Among 11 crystals that contain thallium, the workflow searches for one with a density of 6.7 g/cm³ within 0.2 g/cm³. The density is obtained from PBE calculations in VASP, one candidate at a time.

The candidates are listed below together with their mean atomic mass, which does not need to be calculated.

| candidate | structure | mean atomic mass (u) |
|---|---|---|
| NdTl2P3 | Pmm2 | 107.65 |
| SrZn2Tl2 | Cmmm | 125.43 |
| ZrTlF6 | Fm-3m | 51.20 |
| TlPdN | P4/mmm | 108.27 |
| Al3TlP4 | Cm | 51.15 |
| LaTaTl3 | P4/mmm | 186.60 |
| Tl3Cl | Cu3Au type | 162.15 |
| Be3Tl | P6_3/mmc | 57.85 |
| LiTlF4 | P4/mmm | 47.89 |
| ZnTlO2 | P4/mmm | 75.44 |
| Tl2Si3 | R-3m | 98.60 |

In earlier results for crystals that contain thallium, the density mostly rises with the mean atomic mass, so that a higher mean atomic mass goes with a higher density. The candidates are chosen accordingly. The first crystal to be calculated is LiTlF4, and the result is 6.4 g/cm³. The result is below the target. The search therefore moves to a crystal with a higher mean atomic mass, Be3Tl (57.85 u), which gives 6.8 g/cm³. This crystal is the one that was looked for, so the search ends here.